# Which share of Cu replaced by Au yields the wanted maximum atomic spin moment in Mn3Cu3Sn2 (Amm2)

At what share of Cu replaced by Au does the maximum atomic spin moment of Mn3Cu3Sn2 (Amm2) reach 3.125 μB, within 0.050 μB? Calculations with PBE in FLEUR answer this. Runs are possible only at 0, 33.3, 66.7 and 100 %.

Start at 66.7 %. This gives 3.338 μB.

The result lies above the target. Which way to move is not yet clear, so a second run follows at 33.3 %. It gives 3.127 μB. This is within the tolerance. The search ends.